**Tuning the change in volume per atom of ScGaO3 (R3c): a search over pressure**

At which pressure does the change in volume per atom of ScGaO3 (R3c) come to -4.8 %, within 0.2 %? Calculations with PBEsol, run in CP2K, are used to find out. Calculations are available only at 2.5, 5, 7.5 and 10 GPa.

The first run, at 2.5 GPa, gives -1.3 %. A value above the target from the first run, taken at an end of the range, leaves only one direction open. Next in that direction is 5 GPa, with a result of -2.6 %. On a linear estimate from the two latest runs, the target lies near 9.2 GPa. The nearest setting is 10 GPa, giving -4.9 %. This meets the target within the tolerance, so the search is complete after three runs.